The task is to find the biaxial strain in the (001) plane at which the mean nearest-neighbour distance of CaTiO3 (Pnma) reaches 2.029 Å, within 0.001 Å. We answer it with rigid-ion Morse calculations in LAMMPS. Calculations are available only at -1, 0, +1 and +2 %, so the answer has to be chosen from among these settings.

We begin at 0 % and obtain 2.039 Å.

The result up to now is too high. It is known that stretching a crystal usually moves its atoms apart, so the setting should be changed in that sense, and we therefore try -1 %, obtaining 2.028 Å.

This is within the tolerance, so the search ends here after two runs.